Finding the share of In replaced by Ga that gives Y2Sc2In3N7 (Imm2) a chosen lattice parameter b

The goal is to find the share of In replaced by Ga that gives Y2Sc2In3N7 (Imm2) a lattice parameter b of 4.6540 Å, within 0.0040 Å. Calculations with r2SCAN in the unnamed code are used for this. We were limited to runs at 0, 33.3, 66.7 and 100 %.

At 66.7 %, the first run gives 4.6919 Å.

This is too high. One result is not enough to tell which way to change the setting. I therefore tried 100 %, which gives 4.6540 Å. This result is within the tolerance of the target. The search ends here.